# Finding the thickness of a film with (10-10) faces that gave Ta2NbN3 (P-62m) a set density of states near the Fermi level

Goal: a density of states near the Fermi level of 1.00 states/eV per atom (within 0.04 states/eV per atom) for Ta2NbN3 (P-62m), to be reached by adjusting the thickness of a film with (10-10) faces. All runs used PBE in Quantum ESPRESSO 7.5. Settings available for the runs: 4.4, 8.9, 13.3 and 17.7 Å. Nothing in between could be run.

Started at 17.7 Å. Result: 0.30 states/eV per atom. The result of the first run, made at an end of the range of settings, was too low. That left only the settings on one side. 8.9 Å was tried next and gave 0.52 states/eV per atom. The last step went the right way but not far enough, so the next run was at 4.4 Å, further on. It gave 1.01 states/eV per atom. That met the target within the tolerance. The search was closed after three runs.